Finding the biaxial strain in the (001) plane that gives Cd2TeSe (Cm) the wanted density

For Cd2TeSe (Cm), I look for the biaxial strain in the (001) plane that brings the density to 5.925 g/cm³, with a tolerance of 0.010 g/cm³. Each run is a bond-order calculation in LAMMPS 22 Jul 2025. For this question, I am limited to -2, -1, 0, +1 and +2 %.

A run at 0 % comes first, and it yields 5.849 g/cm³. My result is too low at this point. Since stretching a crystal usually lowers its density, the next setting should be −2 %. It gives 5.998 g/cm³. The linear estimate from the last two runs puts the target at about −1.0 %. The nearest setting I can use is −1 %, and there I get 5.922 g/cm³. With this I have reached 5.925 g/cm³ within the tolerance, after three runs in all.